For Cd2CuAuPb2 (F222), the strain along [001] under uniaxial stress is to be found at which the transverse strain equals 0.428 % within 0.090 %. Runs are made with PBE in SIESTA. Only the settings -3, -1.5, +1.5 and +3 % can be used for runs.

A first calculation is made at +1.5 %, with the result −0.501 %. A value that is too low has been obtained up to this point. Given that a crystal that is stretched in one direction usually shrinks across it, the next run is made at −1.5 %. The result is 0.484 %. The tolerance is met, and no further runs are needed. In all, two runs were made. Interpolating between the runs, a value of exactly 0.428 % is expected at about −1.33 %.